# Matching a target shear modulus within a set of crystals that contain lanthanum

The task is to find, among 13 crystals that contain lanthanum, a crystal with a shear modulus of 94.7 GPa within 3.0 GPa. We calculate one candidate after another with PBE, using the unnamed code.

Earlier calculations supply the formation energy for all candidates, and I list them here.

| candidate | structure | formation energy (eV/atom) |
|---|---|---|
| LaZn3Si2 | P6/mmm | -0.1763 |
| La2Sn | P6_3/mmc | -0.5978 |
| CaLaFe2O6 | Fm-3m | -2.1913 |
| NaLaHf2O6 | Cmmm | -3.1774 |
| LaY4N5 | R-3m | -1.5866 |
| Ba2LaSbO6 | C2/m | -2.5897 |
| La4Bi3Sb | Pm-3m | -1.1160 |
| LaY | P3m1 | 0.0093 |
| LaAs | zinc blende | -1.0812 |
| LaZnPt2 | P4/mmm | -0.7034 |
| KLaNb2O6 | P4/mmm | -2.7277 |
| LaMgGa | P-62m | -0.4879 |
| Cs2LaYZn2Te6 | C2/m | -1.1430 |

Earlier results for crystals that contain lanthanum show that those with a higher formation energy mostly have a lower shear modulus. I use this to guide the choice.

1. For the first candidate, Ba2LaSbO6, we obtain 36.8 GPa.
2. The value falls short of the target. We therefore try NaLaHf2O6, which has a lower formation energy of -3.1774 eV/atom, and obtain 93.3 GPa.

That is close enough to 94.7 GPa, and the search ends with this crystal.